The question here is which strain along [110] under uniaxial stress brings the band gap of ScAl3N4 (Pm-3m) to 1.73 eV within 0.01 eV. It is answered with PBEsol calculations in VASP. At settings other than 0, +1, +2 and +3 %, no runs could be done.

A first run at 0 % results in 1.94 eV.

With the first run at the limit of the range and its value too high, only the settings on the far side were left to try. +1 % came next and gave 1.89 eV.

This moved toward the target without reaching it, so we go further to +2 %, which gives 1.82 eV.

The last two runs give a linear estimate of about +3.3 %. The nearest setting to this is +3 %, where the result is 1.73 eV.

This is within the tolerance, so the search ended after four runs.